For NaCl (rock salt), the question is which share of Na replaced by Cs gives a Young's modulus of 19.0 GPa, within 0.5 GPa. Calculations with PBEsol, run in VASP 6.6.1, are used to answer it. The runs were limited to 0, 25, 50, 75 and 100 %, and any answer has to be chosen from among these settings.

Run one is made at 0 %. It gives 39.1 GPa. The search began at one boundary of the settings, where the value proved too high. Moving to the only side left, it tries 50 % and finds 21.3 GPa. The last step went the right way but not far enough, so the next run goes further, to 75 %. It gives 18.9 GPa. This is close enough to 19.0 GPa to stop, after three runs in total. Exactly 19.0 GPa would lie at about 74.0 %, according to an interpolation between the runs.